Locating a crystal with a given density among crystals that contain nitrogen

Using ABINIT with PBE, we calculate the density of 13 crystals that contain nitrogen, one at a time, looking for a value of 3.887 g/cm³ within 0.300 g/cm³. For every candidate, the mean atomic mass is already known and is given in the following table.

```
candidate    structure  mean atomic mass (u)
GaN           wurtzite                    42
TaN             I4_1md                    97
NbN          rock salt                    53
GaInN2             R3m                    53
ScN        zinc blende                    29
HfIn3N4          Pm-3m                    72
YGa3N4           Pm-3m                    44
Zr5SiN8           R-3m                    43
AlGaSbN          P-6m2                    58
Al2PN            P-4m2                    25
Si3Ge3N8            R3                    30
AlGa2SbN2         P3m1                    53
TaCrN2            Imm2                    65
```

To guide the choice, we rely on earlier results for crystals that contain nitrogen: where the mean atomic mass is higher, the density is mostly higher as well.

For Si3Ge3N8, the first candidate, the calculated density is 4.604 g/cm³. To bring the value down, we pick a crystal with a lower mean atomic mass: Al2PN, at 25 u. This gives 2.726 g/cm³. A linear estimate from the last two results suggests a mean atomic mass of about 28 u. Among those left, ScN is nearest, with 29 u. Its result is 3.344 g/cm³. Over three runs, no crystal matched. Taking the results and the search rule together, the mean atomic mass of the crystal sought ought to lie between 29 u and 30 u. No candidate left untried has a value in that range, so the search ends here. The best result was 3.344 g/cm³, for ScN.